A target maximum zone-centre phonon frequency without LO shift in crystals that contain tin

Which of these 12 crystals that contain tin has a maximum zone-centre phonon frequency without LO shift of 576.21 cm⁻¹, within 20.00 cm⁻¹? We'll check them one by one, using SevenNet-l3i5 in SevenNet.

First, the mean nearest-neighbour distance of each candidate. These come from earlier calculations.

| candidate | structure | mean nearest-neighbour distance (Å) |
|---|---|---|
| Zr10AlCd6Sn | P-31m | 2.9434 |
| GeSn2C | Cm | 2.3524 |
| TiSn3O6 | P4/mmm | 2.1437 |
| MgSnP2 | P3m1 | 2.5189 |
| HfSn3Se2S6 | C2 | 2.5934 |
| ZrSnO3 | P4mm | 2.1223 |
| InRuSn4 | I4/mcm | 2.9086 |
| HgGeSnO | R3m | 2.2787 |
| CoNiAu2Sn4 | C2/m | 2.6411 |
| Cu5AuSn2 | Pmm2 | 2.6659 |
| Si4SnC5 | I-4 | 1.9262 |
| CoRu2Sn | Heusler | 2.6705 |

For crystals that contain tin, a larger mean nearest-neighbour distance mostly goes with a lower maximum zone-centre phonon frequency without LO shift. That is what earlier results show. So it guides our choice.

1. Start with Cu5AuSn2. It comes out at 198.25 cm⁻¹.
2. That's below the target. We go for a smaller mean nearest-neighbour distance: ZrSnO3, with 2.1223 Å. Result: 575.06 cm⁻¹.

So this is the crystal we were looking for.